The question here is which biaxial strain in the (0001) plane sets the in-plane stress of GaAlN2 (P3m1) to -3.14 GPa, within 0.60 GPa, and we answer it with PBE calculations in Quantum ESPRESSO 7.5. Calculations are possible at -1.5, -0.75, +0.75 and +1.5 % and at no intermediate or further settings.

The search begins at +0.75 %, where the result is 2.98 GPa. The value so far is too high. Since more stretching needs more tensile stress, the next run moves to -0.75 %, which gives -3.43 GPa. The result of -3.43 GPa at -0.75 % satisfies the target, and we end the search after two runs. By interpolation, we estimate that exactly -3.14 GPa lies at about -0.682 %.